The aim is to find the biaxial strain in the (0001) plane at which the mean nearest-neighbour distance of PtSnS4 (P-3m1) comes to 2.505 Å, within 0.001 Å. Calculations with PBE+D3(BJ) in VASP 6.6.1 are used for this. Calculations are possible at 0, +0.75, +1.5 and +2.25 % and at no other settings.

At 0 %, the first calculation yields 2.485 Å. As stretching a crystal usually moves its atoms apart, and the present result is too low, the setting +1.5 % lies on the appropriate side. Its run gives 2.498 Å. Drawing a straight line through the last two results places the target at about +2.31 %. The run is made at +2.25 %, the nearest setting, and gives 2.505 Å. This value meets the tolerance, and no further runs are needed.